## Screening crystals that contain scandium by Young's modulus

The Young's modulus should be 270 GPa, within 9 GPa. Candidates: 12 crystals that contain scandium, calculated in turn with PET-OMat-S in UPET 0.3.1. Known formation energies of the candidates, from earlier calculations:

| candidate | structure | formation energy (eV/atom) |
|---|---|---|
| ScAlInN3 | C2/c | −0.861 |
| ScNi6C2S2 | Pm | −0.191 |
| Sc2GaN3 | Immm | −1.284 |
| Sc2HfN3 | P-3m1 | −1.985 |
| Sc2TiRu3 | P-3m1 | −0.587 |
| Sc2Al2Sn | P4/mbm | −0.432 |
| YSc4InN6 | P4mm | −1.528 |
| ScHf3Ti4Si8 | Pm | −0.774 |
| YScGaN3 | Cmmm | −1.131 |
| Sc2V2CoCu | P4/mmm | 0.000 |
| Sc4AlInN6 | C2 | −1.405 |
| ScGaInN3 | C2/m | −0.516 |

Earlier results for crystals that contain scandium show that those with a higher formation energy mostly have a lower Young's modulus. This guides the choice of the next candidate.

First candidate: ScNi6C2S2, Young's modulus 93 GPa. Too low, so a crystal with a lower formation energy is next: Sc2GaN3 (formation energy −1.284 eV/atom). It gives 284 GPa. A linear estimate puts the target at a formation energy of about −1.204 eV/atom. YScGaN3 comes nearest with −1.131 eV/atom and yields 266 GPa. This crystal meets the target within the tolerance. The search stops here.